The task is to find the thickness of a film with (11-20) faces at which ZnGeN2 (R3m) has a mean nearest-neighbour distance of 1.8493 Å, to within 0.0010 Å. The calculations use PET-OMat-S+D3(BJ) in UPET 0.3.1. Only the following settings are available for runs: 4.8, 6.4, 8 and 9.5 Å.

At 9.5 Å, the starting point, the result is 1.8583 Å. The result at the extreme setting exceeds the target, which leaves settings on a single side. Of these, 6.4 Å is the next to run, and it returns 1.8492 Å. Since this is within the tolerance, the search is finished after two runs.